**Search over strain along a shortest lattice vector under uniaxial stress for a target band gap of Bi5SbTe8Se (single layer)**

To find the strain along a shortest lattice vector under uniaxial stress giving Bi5SbTe8Se (single layer) a band gap of 1.78 eV (tolerance 0.01 eV), a series of PBE0@PBE calculations was run in GPAW. All calculations used geometries relaxed beforehand with PBEsol. Settings other than -0.75, 0, +0.75 and +1.5 % cannot be run.

A first calculation at 0 % yields 1.76 eV. The result falls short of the target. A second run at +1.5 %, needed to establish the direction, yields 1.68 eV.

The last step went in the wrong direction, so the next run is at -0.75 %, on the other side. It gives 1.78 eV. The deviation from the target is within the tolerance, which ends the search.